Determination of the biaxial strain in the (010) plane at which AlHO2 (Cmc2_1) attains a given volume per atom

For AlHO2 (Cmc2_1), the volume per atom depends on the biaxial strain in the (010) plane. The aim is to find the setting that gives 8.135 Å³ within a tolerance of 0.010 Å³, and PBE+D3(BJ) calculations in VASP are used for this. The settings at which a calculation may be performed are restricted to -0.8, 0, +0.8 and +1.6 %.

The search is begun at 0 %, where 7.966 Å³ is found. It is known that stretching a crystal usually gives it more volume. With the current value too low, the setting is therefore moved to +0.8 %, and 8.051 Å³ is obtained. The linear estimate from the last two runs is about +1.59 %. Since +1.6 % is the nearest available setting, it is chosen, and it gives 8.138 Å³. This value is accepted, as it lies within the tolerance of the target.